**Screening manganese-doped crystals that contain copper by substitution energy**

Which of 13 manganese-doped crystals that contain copper has a substitution energy of 0.277 eV, within 0.040 eV? We calculated the substitution energy for one candidate at a time with PET-OMat-S in UPET. The distance to the site's neighbours of each candidate is already known from earlier calculations:

| candidate | crystal structure | defect | mean distance to neighbours (Å) |
|---|---|---|---|
| Cu | fcc | Mn-doped, cell of 27 atoms | 2.5705 |
| LaCoCuSi2 | I-4m2 | Mn-doped, cell of 25 atoms | 2.4734 |
| Al6Cu2Ru | P-3m1 | Mn-doped, cell of 36 atoms | 2.5262 |
| Hf2Cu | I4/mmm | Mn-doped, cell of 27 atoms | 2.9270 |
| NiCu2 | fluorite | Mn-doped, cell of 24 atoms | 2.4424 |
| AlCoCu2 | P4mm | Mn-doped, cell of 32 atoms | 2.6659 |
| NiCuS2 | P3m1 | Mn-doped, cell of 36 atoms | 2.3009 |
| CuCSN | R3m | Mn-doped, cell of 32 atoms | 1.9694 |
| CuAu | P4/mmm | Mn-doped, cell of 32 atoms | 2.7907 |
| Mg6GaCu | Amm2 | Mn-doped, cell of 32 atoms | 2.9297 |
| CuInS2 | I-42d | Mn-doped, cell of 32 atoms | 2.4053 |
| Mg2CuAgSb2 | R3m | Mn-doped, cell of 24 atoms | 2.7397 |
| ZnCu2GeSe4 | I-42m | Mn-doped, cell of 32 atoms | 2.4994 |

For manganese-doped crystals that contain copper, earlier results show that a larger distance to the site's neighbours mostly goes with a higher substitution energy. The choice of candidate follows this.

1. We began with Mn-doped Mg2CuAgSb2, which gives 0.516 eV.
2. The result is above the target, so we moved to Mn-doped Al6Cu2Ru, whose distance to the site's neighbours is smaller at 2.5262 Å. It gives 0.847 eV.
3. The result for Mn-doped Al6Cu2Ru moved away from the target, against the rule of thumb, so the distance to the site's neighbours is not all that counts. The search continues. Since the value is too high, the search moves to a smaller distance to the site's neighbours. The next candidate is Mn-doped NiCuS2, with 2.3009 Å. It gives -0.357 eV.
4. The last two results, taken on a straight line, point to a distance to the site's neighbours near 2.4195 Å. Next is Mn-doped CuInS2, closest at 2.4053 Å. It gives 0.085 eV.
5. From the last two runs, a linear estimate points to a distance to the site's neighbours of about 2.4507 Å. Mn-doped NiCu2, with 2.4424 Å, is closest among the rest and yields 0.263 eV.

This crystal matches the target of 0.277 eV, and the search stops.